At which biaxial strain in the (0001) plane does the mean nearest-neighbour distance of Al3Ni (R-3m) reach 2.5595 Å, within 0.0010 Å? We answer this with EAM calculations in LAMMPS. The search is limited to -1.5, -0.75, 0, +0.75 and +1.5 %. Runs at other settings are not possible.

First run: 0 %, giving 2.5670 Å. The value so far is too high. Since stretching a crystal usually moves its atoms apart, the next setting is −1.5 %. It gives 2.5568 Å. The target lies between the results at −1.5 % and 0 %. So we try −0.75 %, between them. It gives 2.5618 Å. The search ends without a match. The target of 2.5595 Å falls between the results for −1.5 % and −0.75 %, but both miss the tolerance. −0.75 % comes closest, at 2.5618 Å. Linear interpolation gives about −1.10 % for the target.